### Setting the band gap of H3SeC4 (P2_1/c): a search over pressure

The question is which pressure brings the band gap of H3SeC4 (P2_1/c) to 2.101 eV, within 0.020 eV. Calculations with r2SCAN+rVV10 in VASP 6.6.1 answer it. All crystal structures come from a prior relaxation with r2SCAN+D3(BJ). The available settings are limited to 0, 1.5, 3 and 6 GPa.

Starting at 0 GPa, the calculation gives 2.457 eV. Run one sat at the edge of the available settings and came out too high. With one side left to search, 1.5 GPa is next. Result: 2.330 eV. The last two runs, joined by a straight line, put the target near 4.2 GPa. The run at 3 GPa, the closest setting available, gives 2.238 eV. By a linear estimate the target lies at about 5.2 GPa. The next run is at the nearest available setting, 6 GPa: 2.096 eV. The result lies within tolerance. Total: four runs.